The lattice parameter a of CdZnS2 (P-4m2) should come to 4.15 Å, within 0.01 Å. The question is which share of S replaced by Se achieves this. Runs with PBE in VASP are used to find out. The search is limited to 0, 25, 50, 75 and 100 %. Runs cannot be made at any other setting.

The first run is at 50 %. It gives 4.10 Å.

The value is below the target. One run does not show which way to go. So a second run is made at 75 %, giving 4.15 Å. The result meets the target of 4.15 Å within the tolerance. The search stops after two runs.